A target density of states near the Fermi level among crystals that contain gallium

Which of 8 crystals that contain gallium has a density of states near the Fermi level of 0.51 states/eV per atom, within 0.01 states/eV per atom? To find out, we run PBE calculations in CP2K 2026.2, one candidate per run. Here is the mean nearest-neighbour distance for every candidate, taken from earlier calculations:

```
candidate                  mean nearest-neighbour distance (Å)
TiGaO3 (cubic perovskite)                                 2.10
GaIn2Sb2N (P3m1)                                          2.46
Zn2GaInNi4 (Pmmm)                                         2.54
GaInBi2 (P4/mmm)                                          3.33
GaInSb2 (P4/mmm)                                          3.17
GaInAs2 (P4/mmm)                                          2.83
Li3Ga (Fm-3m)                                             2.77
Ga2Pt3Sn2 (Cm)                                            2.63
```

We can lean on earlier results here. For crystals that contain gallium, a larger mean nearest-neighbour distance mostly comes with a higher density of states near the Fermi level. Starting with TiGaO3, we get a density of states near the Fermi level of 0.36 states/eV per atom. Below the target. Next is Ga2Pt3Sn2, whose mean nearest-neighbour distance is larger at 2.63 Å, giving 0.41 states/eV per atom. The result lies below the target. The next candidate therefore has a larger mean nearest-neighbour distance, namely Li3Ga at 2.77 Å, and gives 0.39 states/eV per atom. Here the rule of thumb fails, since Li3Ga ends up further from the target, so something besides the mean nearest-neighbour distance plays a part. The next candidate, GaInSb2, has a larger mean nearest-neighbour distance of 3.17 Å, since the last result was too low. It gives 0.51 states/eV per atom. That matches 0.51 states/eV per atom, so the search ends here after four runs.